## Which of the sheets that contain selenium meets a target minimum direct gap

Target: a minimum direct gap of 1.37 eV, within 0.02 eV. Candidates: 13 sheets that contain selenium. Method: PW91 in SIESTA, one calculation per candidate.

Each candidate's mean nearest-neighbour distance is available from earlier work, summarised here:

| candidate | mean nearest-neighbour distance (Å) |
|---|---|
| GeSe | 2.5846 |
| SbAsTe2Se | 2.9123 |
| PtSnSe4 | 2.5876 |
| ZrPtSe4 | 2.5999 |
| BiSbTe2Se | 3.0300 |
| InSbTeSe2 | 2.8651 |
| BiSbTeSe2 | 2.9511 |
| SnSeS | 2.6831 |
| HfPtSe4 | 2.5957 |
| ZrSeS | 2.6230 |
| PtSe2 | 2.5553 |
| PdPtSe2S2 | 2.3317 |
| Mg2SnTeSe6 | 2.6607 |

Among sheets that contain selenium, a larger mean nearest-neighbour distance has mostly gone with a smaller minimum direct gap in earlier results. That is used here to pick candidates.

The search opens with Mg2SnTeSe6, and the result is 0.85 eV. Below target. Next is PdPtSe2S2, chosen for its smaller mean nearest-neighbour distance (2.3317 Å), and it gives 1.37 eV. This crystal fits the target, and the search ends here.